This report tracks a search for the biaxial strain in the (0001) plane that brings the mean nearest-neighbour distance of ScInGe2Te5 (P3m1) to 2.958 Å within 0.001 Å, using rVV10 in the unnamed code. At present, runs can be done only at -0.5, 0, +0.5 and +1 %.

Starting at 0 % gives 2.947 Å. The value so far is too low. Since stretching a crystal usually moves its atoms apart, the next run used +1 %, which gave 2.958 Å. The result meets the target of 2.958 Å within tolerance, and the search is complete.